The question is at which pressure the effective hole mass of LaAl2BiO6 (P4_2/mcm) reaches 0.833 mₑ, within 0.010 mₑ. I answered it with r2SCAN calculations in the unnamed code. The choice is limited to 0, 4, 8, 12 and 16 GPa, so any answer has to be one of those.

I started at 16 GPa, which gives 0.746 mₑ. The first run already used the setting at the end of the range, and the value came out too low. That leaves only the settings on one side to try, so the next run was 8 GPa. It gave 0.830 mₑ. That is within the tolerance, so the search stops here.